# Finding the biaxial strain in the (0001) plane at which BiSbS2 (P3m1) reaches a set density

Aim of these runs: find the biaxial strain in the (0001) plane at which the density of BiSbS2 (P3m1) comes to 6.224 g/cm³ within 0.008 g/cm³. Method: PBE+D3(BJ), program: VASP. I can only run the calculations at 0, +1.2, +2.4 and +3.6 %.

At 0 % the first run gives 6.385 g/cm³.

The last result is too high, and stretching a crystal usually lowers its density. I therefore chose +1.2 % as the next setting. Result: 6.326 g/cm³.

Drawing a straight line through the last two results, I expect the target near +3.3 %. I run the closest setting, +3.6 %, and get 6.228 g/cm³.

That is within the tolerance, so I stop here after three runs.